## Which of the crystals that contain indium meets a set elastic constant C33

Among 8 crystals that contain indium, one with an elastic constant C33 of 171 GPa, within 5 GPa, was sought. Candidates were calculated one after another with r2SCAN+D3(BJ) in GPAW 26.7.0.

Values of volume per atom for all candidates were available from earlier calculations and are tabulated below.

| candidate | structure | volume per atom (Å³) |
|---|---|---|
| LaInTe3 | P3m1 | 38.094 |
| GaIn3Te4 | P3m1 | 34.298 |
| AlGaInSb3 | P3m1 | 30.539 |
| LiInS2 | I-42d | 22.395 |
| In4Se3S | P3m1 | 28.487 |
| InP | wurtzite | 25.313 |
| AlGaInP3 | P3m1 | 21.911 |
| AlGaInAs3 | P3m1 | 24.347 |

Earlier results for crystals that contain indium showed that those with a larger volume per atom mostly had a lower elastic constant C33. This trend guided the choice of candidates.

For AlGaInSb3, the first candidate, the result was 113 GPa. Since the value fell short of the target, InP was chosen for its smaller volume per atom of 25.313 Å³. Its result was 141 GPa. Below target, so the search moved to a smaller volume per atom: LiInS2 (22.395 Å³) gave 61 GPa. With LiInS2 the result moved away from the target, contrary to the rule of thumb. More than the volume per atom was involved, so the search went on. Since the value fell short of the target, AlGaInP3 was chosen for its smaller volume per atom of 21.911 Å³. Its result was 170 GPa. It matched 171 GPa within the tolerance, which identified it as the crystal looked for. The search took four runs.